Question: at what strain along [110] under uniaxial stress does the volume per atom of K3Bi (Fm-3m) reach 41.0 Å³, within 0.1 Å³? I answered this with rev-vdW-DF2 calculations in CP2K. There are no runs outside -1, 0, +1 and +2 %, so intermediate settings cannot be checked.

Starting at 0 % gives 40.6 Å³. The value so far is too low. Since stretching a crystal usually gives it more volume, the next setting to try is +1 %, which gives 40.8 Å³. A straight-line estimate through the last two runs gives about +2.0 %. Running the nearest setting, +2 %, yields 41.0 Å³. This meets the target within the tolerance. Total: three runs.